**Screening of films that contain tin for a chosen value of the ionisation energy**

Which of 9 films that contain tin reaches an ionisation energy of 6.204 eV within 0.070 eV? I address this with PBE calculations in SIESTA 5.4.2, one candidate after another. All structures were relaxed with LDA prior to the calculations reported here.

The table gives the band gap of every candidate, as obtained in earlier calculations.

| candidate | crystal structure | film | band gap (eV) |
|---|---|---|---|
| SiGeSnN4(010) | P2_1/m | 6.2 Å | 0.7 |
| Ge2SnTe2Se(11-20) | P3m1 | 8.3 Å | 0.6 |
| Si2GeSnC2(11-20) | P3m1 | 3.5 Å | 0.6 |
| GeSn(11-20) | R-3m | 8.5 Å, H-capped | 0.7 |
| SnPb4Se5(100) | I4/mmm | 4.3 Å | 1.4 |
| SnSiO4(010) | Cmmm | 6.4 Å | 1.8 |
| CdSnO3(0001) | R-3 | 9.9 Å | 1.9 |
| MgSnN2(11-20) | R3m | 8.4 Å | 0.2 |
| ZrHfNi2Sn2(11-20) | R3m | 4.2 Å | 0.3 |

Among films that contain tin, a larger band gap has mostly gone with a higher ionisation energy in earlier results, and I rely on this to choose among the candidates.

The first candidate is SiGeSnN4(010), for which I obtain 5.691 eV. Too low. A crystal with a larger band gap comes next, namely SnPb4Se5(100) at 1.4 eV, which gives 4.546 eV. Contrary to the rule of thumb, SnPb4Se5(100) lies further from the target, which shows that the band gap alone does not decide the outcome. Since the value is too low, the next candidate should have a larger band gap. I take CdSnO3(0001) (1.9 eV), which yields 6.231 eV. The value agrees with 6.204 eV within the tolerance, so this crystal is the answer to the search.